## Fermi velocity of Pd (fcc) as a function of pressure

For Pd (fcc), we look for the pressure that gives a Fermi velocity of 2.96 ×10⁵ m/s within 0.02 ×10⁵ m/s. The Fermi velocity is calculated with LDA, using PySCF. The structures used here are not relaxed with the same method. They were relaxed earlier with PBE. For this question, the set of allowed settings is fixed: 0, 5, 10 and 20 GPa.

The first run, at 5 GPa, gives 2.88 ×10⁵ m/s. This is too low. One run does not show which direction to go, so a second run is made at 10 GPa. It gives 2.97 ×10⁵ m/s. No further runs are needed, because this value is within the tolerance. In total, the search took two runs.